## A search among crystals of four elements for a given density

The task is to find, among 9 crystals of four elements, a crystal with a density of 10.14 g/cm³, within 0.10 g/cm³. Candidates are calculated one at a time with PBEsol in Quantum ESPRESSO. For every candidate, the mean atomic mass is known in advance, as listed here.

```json
[
  {"candidate": "ZrTi2Pb3O9 (Cmmm)", "mean atomic mass (u)": 63.50},
  {"candidate": "NaTi2BiO6 (R3)", "mean atomic mass (u)": 42.37},
  {"candidate": "LiTa2AgO6 (R32)", "mean atomic mass (u)": 57.27},
  {"candidate": "MnCoCu3Pd3 (P-4m2)", "mean atomic mass (u)": 77.97},
  {"candidate": "Li6NbAsO8 (P2)", "mean atomic mass (u)": 21.09},
  {"candidate": "ScAlIn2N4 (I-4m2)", "mean atomic mass (u)": 44.70},
  {"candidate": "Y2ScGaN4 (P-42m)", "mean atomic mass (u)": 43.56},
  {"candidate": "TiMo2CN2 (P-3m1)", "mean atomic mass (u)": 46.63},
  {"candidate": "AlInAsN (R3m)", "mean atomic mass (u)": 57.68}
]
```

In earlier results for crystals of four elements, the density is mostly higher when the mean atomic mass is higher. This relation is used to select the next candidate.

The search starts with NaTi2BiO6, which gives 6.08 g/cm³. Since the value falls short of the target, a crystal with a higher mean atomic mass is chosen next. This is ZrTi2Pb3O9, at 63.50 u, which gives 8.25 g/cm³. The value lies below the target, so MnCoCu3Pd3, whose mean atomic mass is higher at 77.97 u, is calculated next. It gives 10.09 g/cm³. The search ends here, since this crystal meets the target within the tolerance.